## Which biaxial strain in the (0001) plane gives YB2 (P6/mmm) the wanted mean nearest-neighbour distance

At what biaxial strain in the (0001) plane does the mean nearest-neighbour distance of YB2 (P6/mmm) come to 2.186 Å within 0.003 Å? I determined this with PBE calculations in Quantum ESPRESSO 7.5. The available runs cover -2, -1, 0, +1 and +2 % and nothing in between.

The run at 0 % comes out at 2.171 Å. At this point the value was too low, and it is known that stretching a crystal usually moves its atoms apart. Following that, I tried +2 %, which gave 2.202 Å. Drawing a straight line through the last two results puts the target at about +1.0 %. At +1 %, the nearest setting I can use, the result is 2.186 Å. This result meets the target within the tolerance, and three runs were enough.